# Searching crystals of space group F-43m for a target Fermi velocity

We search 14 crystals of space group F-43m for a Fermi velocity of 6.686 ×10⁵ m/s within 0.300 ×10⁵ m/s, running PBE in GPAW 26.7.0 for one candidate after another.

Previous calculations provide the volume per atom of every candidate, as listed below.

<table>
<tr><th>candidate</th><th>volume per atom (Å³)</th></tr>
<tr><td>AlCu2Mo</td><td>13.872</td></tr>
<tr><td>MnCoNiPb</td><td>14.610</td></tr>
<tr><td>ZnNiCuPd</td><td>12.946</td></tr>
<tr><td>CaLiAlAg</td><td>20.279</td></tr>
<tr><td>Fe2NiSi</td><td>11.319</td></tr>
<tr><td>Li2AlPd</td><td>14.307</td></tr>
<tr><td>LaMgAlAu</td><td>23.269</td></tr>
<tr><td>AuHg2Bi</td><td>24.665</td></tr>
<tr><td>LiMgPdSn</td><td>17.294</td></tr>
<tr><td>InAu2Sn</td><td>22.266</td></tr>
<tr><td>AlNiRuW</td><td>13.648</td></tr>
<tr><td>NiCu2Pt</td><td>12.838</td></tr>
<tr><td>MnNiRhGe</td><td>13.294</td></tr>
<tr><td>TiAlAgRu</td><td>15.336</td></tr>
</table>

The choice of candidate follows a trend seen in earlier results for crystals of space group F-43m: a larger volume per atom mostly comes with a higher Fermi velocity.

Starting with CaLiAlAg, we obtain a Fermi velocity of 4.705 ×10⁵ m/s.

Below the target, so the search turns to a larger volume per atom. LaMgAlAu, at 23.269 Å³, yields 6.718 ×10⁵ m/s.

This crystal meets the target of 6.686 ×10⁵ m/s within tolerance, so the search stops.